The aim is to find which of 14 crystals of two elements has a maximum zone-centre phonon frequency without LO shift of 654 cm⁻¹, within 20 cm⁻¹. The maximum zone-centre phonon frequency without LO shift is calculated for one candidate at a time, with PBE+D4 in VASP 6.6.1. The table below lists the volume per atom for each candidate. The values come from earlier calculations.

| candidate | volume per atom (Å³) |
|---|---|
| Bi2Te3 (R-3m) | 33.6 |
| AlN (wurtzite) | 10.4 |
| GaAs (wurtzite) | 22.7 |
| AuBr (P4_2/ncm) | 27.3 |
| MgZn (WC type) | 18.1 |
| HgS (zinc blende) | 26.0 |
| MgI2 (CdI2 type) | 33.7 |
| AlN (zinc blende) | 10.4 |
| SrF2 (fluorite) | 16.6 |
| BN (zinc blende) | 5.9 |
| CsBr (rock salt) | 48.6 |
| NaH (rock salt) | 13.8 |
| MgBr2 (CdI2 type) | 26.7 |
| Cu2O (Pn-3m) | 12.9 |

For crystals of two elements, earlier results link volume per atom and maximum zone-centre phonon frequency without LO shift. Those with a larger volume per atom mostly have a lower maximum zone-centre phonon frequency without LO shift. This relation guides the choice. The first candidate is MgI2. Its maximum zone-centre phonon frequency without LO shift comes out as 265 cm⁻¹. A result that is too low calls for a smaller volume per atom. The candidate SrF2 has 16.6 Å³. It yields 279 cm⁻¹. Being below the target, this calls for a candidate with a smaller volume per atom. BN, at 5.9 Å³, gives 1046 cm⁻¹. Since the result is too high, NaH is chosen next for its larger volume per atom of 13.8 Å³. It yields 530 cm⁻¹. Line through the last two results: volume per atom ≈ 11.9 Å³. Nearest candidate left is Cu2O at 12.9 Å³. It gives 641 cm⁻¹. The result meets the target of 654 cm⁻¹ within the tolerance. This crystal is the one sought, and the search ends after five runs.